Exercise: at which biaxial strain in the (001) plane does the static permittivity of Sc3InN4 (C2/m) reach 60.3, within 1.0? We answer this with calculations using PBE in VASP. The allowed settings are 0, +0.75, +1.5 and +2.25 %. We cannot run a calculation at any other setting.

First, a run at 0 %. This gives 50.0. Since the first run sits at the end of the range and gives a value that is too low, only one direction is open. We try +1.5 %. This gives 57.6. Fit a straight line to the last two points. The target falls at about +2.03 %. So the next run is at +2.25 %. It gives 64.0. The settings +1.5 % and +2.25 % are neighbours. The target 60.3 lies between their results, but neither result is within the tolerance. The closest is +1.5 %, with 57.6. A straight line between the two results reaches the target at about +1.82 %.